This search covers 9 crystals that contain boron. The target is a band gap of 1.61 eV, within 0.20 eV. PBE calculations in CP2K are run for one candidate at a time. Structural relaxation was done separately, using r2SCAN. The table below lists the mean atomic mass of each candidate, which is already known.

| candidate | mean atomic mass (u) |
|---|---|
| NaBF4 (Cmcm) | 18 |
| Y2AlBN4 (Cm) | 34 |
| AlB2PN2 (P3m1) | 18 |
| V5SiB2 (I4/mcm) | 38 |
| K3Ta3B2O12 (P-62m) | 44 |
| AlBP2 (P3m1) | 25 |
| SrAl2B2O7 (R32) | 23 |
| Nb5B6 (Cmmm) | 48 |
| KSi2BO6 (P2_12_12_1) | 20 |

Earlier results for crystals that contain boron show that those with a higher mean atomic mass mostly have a smaller band gap. This trend guides the choice of candidates.

The search begins with SrAl2B2O7, which gives a band gap of 4.75 eV. The target is lower than this result. A candidate with a higher mean atomic mass is therefore chosen. Y2AlBN4, at 34 u, gives 1.88 eV. The target is estimated at a mean atomic mass of about 35 u by a straight line through the last two points, and V5SiB2, with 38 u, is the closest remaining choice. It gives 0.00 eV. After three runs, the screening stops without a suitable crystal. The wanted mean atomic mass should lie between 34 u and 38 u, given the results and the rule that guided the search. No candidate left to try falls inside this window. The nearest value came from Y2AlBN4, with 1.88 eV.